Here the search runs over 15 films with (11-20) faces, seeking an electron affinity of 3.718 eV within 0.070 eV. We compute one candidate at a time, with PW91 in SIESTA. Before these calculations, the structures were relaxed using PBEsol, which is not the method used for the values here. The band gap of each candidate is known from earlier calculations and is listed below.

```json
[
  {"candidate": "In2SbP(11-20)", "crystal structure": "P3m1", "film": "8.7 Å", "band gap (eV)": 1.2},
  {"candidate": "Pb5TeSeS3(11-20)", "crystal structure": "R3m", "film": "6.4 Å", "band gap (eV)": 0.6},
  {"candidate": "Mg2Zn3Se2S3(11-20)", "crystal structure": "R3m", "film": "7.9 Å", "band gap (eV)": 2.9},
  {"candidate": "Al2PN(11-20)", "crystal structure": "P3m1", "film": "6.9 Å", "band gap (eV)": 1.6},
  {"candidate": "MgSe(11-20)", "crystal structure": "wurtzite", "film": "8.4 Å", "band gap (eV)": 3.1},
  {"candidate": "Pb5Te2Se2S(11-20)", "crystal structure": "R3m", "film": "8.8 Å", "band gap (eV)": 1.1},
  {"candidate": "KNaI2(11-20)", "crystal structure": "R-3m", "film": "7.1 Å", "band gap (eV)": 3.4},
  {"candidate": "VGaC2(11-20)", "crystal structure": "P6_3mc", "film": "8.3 Å", "band gap (eV)": 0.4},
  {"candidate": "Ga2AsN(11-20)", "crystal structure": "P3m1", "film": "7.1 Å", "band gap (eV)": 0.7},
  {"candidate": "B2PN(11-20)", "crystal structure": "R3m", "film": "8.7 Å", "band gap (eV)": 0.2},
  {"candidate": "ScZnInO4(11-20)", "crystal structure": "R3m", "film": "3.4 Å", "band gap (eV)": 2.5},
  {"candidate": "PtTeSe(11-20)", "crystal structure": "P3m1", "film": "3.9 Å", "band gap (eV)": 0.2},
  {"candidate": "Cd4HgTe5(11-20)", "crystal structure": "R3m", "film": "9.2 Å", "band gap (eV)": 1.5},
  {"candidate": "AlInP2(11-20)", "crystal structure": "R3m", "film": "6.0 Å", "band gap (eV)": 0.6},
  {"candidate": "AlInSe3(11-20)", "crystal structure": "R3c", "film": "10.0 Å", "band gap (eV)": 0.9}
]
```

For films with (11-20) faces, previous results suggest that the electron affinity is mostly smaller where the band gap is larger. The choice is guided by this. Our first choice is AlInP2(11-20). Its electron affinity is 4.792 eV. The result lies above the target. We therefore move to Al2PN(11-20), with a larger band gap of 1.6 eV, and obtain 3.636 eV. Fitting a straight line to the last two results gives a band gap of about 1.5 eV for the target. The best match left is Cd4HgTe5(11-20), with 1.5 eV, and it gives 3.687 eV. This result is within the tolerance of the target value, so the search stops, having needed three runs.